### The band gap of CaC2 (I4/mmm) as a function of thickness of a film with (110) faces, with a search for a target value

The question is which thickness of a film with (110) faces brings the band gap of CaC2 (I4/mmm) to 1.78 eV within 0.01 eV. I calculate this with r2SCAN in VASP 6.6.1. My calculations cover 8.1, 10.8, 13.5 and 16.2 Å and nothing else.

At 10.8 Å, the first result is 1.84 eV. The value is too high. With only one run the direction is unknown, so I try 13.5 Å next, which gives 1.79 eV. With this, the search is done. The result is within the tolerance, and it took two runs.